Question: at what pressure is the mean nearest-neighbour distance of AlIn3As3P (Pm) equal to 2.499 Å, within 0.003 Å? Method: MACE-MPA-0 calculations with MACE. Only the settings 0, 1.5, 3, 4.5 and 6 GPa are available for runs.

The first run, at 0 GPa, gives 2.537 Å. Because pressure usually brings the atoms closer together, a value that is too high points to 1.5 GPa. That run gives 2.517 Å. A straight line through the last two runs reaches the target at about 2.8 GPa. The nearest available setting is 3 GPa, which gives 2.499 Å. That is close enough to the target of 2.499 Å, and we are done after three runs.